The question is at which pressure the band gap of PbTiO3 (P4mm) reaches 1.61 eV, within 0.01 eV. Calculations with WC in Quantum ESPRESSO 7.5 answer it. These calculations start from structures relaxed with r2SCAN. Only the settings 0, 4, 8 and 16 GPa are available for runs.

Starting at 4 GPa gives a value of 1.67 eV. The value is too high. One run gives no direction. The second run, at 8 GPa, yields 1.61 eV. The result matches the target of 1.61 eV within the tolerance. The search stops after two runs.